We ask which of 15 crystals that contain yttrium has a maximum zone-centre phonon frequency without LO shift of 344.6 cm⁻¹, within 30.0 cm⁻¹, and calculate the maximum zone-centre phonon frequency without LO shift one candidate at a time with MACE-MPA-0 in MACE. The table below lists the bulk modulus of every candidate from earlier calculations.

```
candidate,structure,bulk modulus (GPa)
LaYAl2O6,Imm2,187.0
YAuO2,R-3m,117.8
Lu3Y3Ta2O14,C2,141.0
YAl2Ga5O12,R3,189.6
YTaO4,C2/m,143.4
YInCu2O4,P-3m1,112.8
BaYCuRuO5,P4mm,110.2
GdYH2O4,Pm,111.8
BaYAg2O5,P4/mmm,86.1
YAlInN3,P2_1,125.8
YAl3Ga2N6,Cm,156.6
GdYO2,R3m,83.1
YTi2TaO8,I-4m2,187.5
La3YN,Pm-3m,48.5
Y2PTe2O,P-3m1,74.9
```

Earlier work on crystals that contain yttrium shows the maximum zone-centre phonon frequency without LO shift mostly rising together with the bulk modulus, so candidates with a higher bulk modulus are expected to have a higher maximum zone-centre phonon frequency without LO shift. The search starts with YAlInN3 and yields 639.7 cm⁻¹. Since the value lies above the target, we choose a lower bulk modulus and calculate BaYCuRuO5 (110.2 GPa), which gives 536.0 cm⁻¹. A linear estimate from the last two results suggests a bulk modulus of about 81.4 GPa. Among those left, GdYO2 is closest with 83.1 GPa. Its result is 335.8 cm⁻¹. The search therefore ends with this crystal after three runs.